The aim is to find the strain along [0001] under uniaxial stress at which V2CN (P-3m1) has a maximum atomic spin moment of 0.24 μB, to within 0.02 μB. Each run uses PBEsol in VASP. The accessible settings are limited to -2, -1, 0, +1 and +2 %.

At 0 %, the starting point, the result is 0.31 μB. The value is above the target, but the direction of change is not yet known. At -1 %, a second run gives 0.37 μB. A linear estimate from the last two results puts the target near +1.2 %. The closest setting available, +1 %, gives 0.24 μB. With the target at 0.24 μB, the result falls within the tolerance. The search therefore stops.

Below, the same runs appear in tabular form, earliest first.

| strain (%) | max. spin moment of an atom (μB) |
|---|---|
| 0 | 0.31 |
| -1 | 0.37 |
| 1 | 0.24 |